Out of 11 crystals that contain selenium, we want the one with a volume per atom of 27.046 Å³, within 0.400 Å³. Candidates are calculated in turn with HSEsol, using VASP. This table gives the known mean atomic mass for every candidate.

```
candidate,structure,mean atomic mass (u)
CdSe,rock salt,95.7
GaCuSe2,I-42d,72.8
CaMg3Se4,Cm,53.6
Hg2SeS,P-4m2,128.1
HgPbSeS,P3m1,129.7
Zn3CdSe4,P-4m2,78.1
Pb2SeS,P-4m2,131.4
ZnHgSeS,P3m1,94.3
Sn2PbSe3,P-3m1,113.6
CdHgSeS,P3m1,106.0
Zn3HgSe4,P-4m2,89.1
```

Among crystals that contain selenium, a higher mean atomic mass has mostly gone with a larger volume per atom in earlier results. That guides which candidate we try.

The first candidate is CdHgSeS, and its volume per atom comes out as 26.527 Å³.

Too low, which points to a higher mean atomic mass. Sn2PbSe3, at 113.6 u, gives 26.848 Å³.

This is the crystal we were after, found after two runs.